Goal: find the biaxial strain in the (0001) plane that gives AlGaO3 (R32) a volume per atom of 9.460 Å³, to within 0.030 Å³. Each run is a MACE-MPA-0 calculation in MACE. The available settings are -2, -1, 0, +1 and +2 %. No other settings can be run.

Starting at 0 % yields 9.333 Å³. Because stretching a crystal usually gives it more volume, a result that is too low calls for a move toward +2 %. That run gives 9.587 Å³. The linear estimate is about +1.0 %. We use +1 %, the nearest setting, and obtain 9.459 Å³. That matches 9.460 Å³ within the tolerance, and the search is done.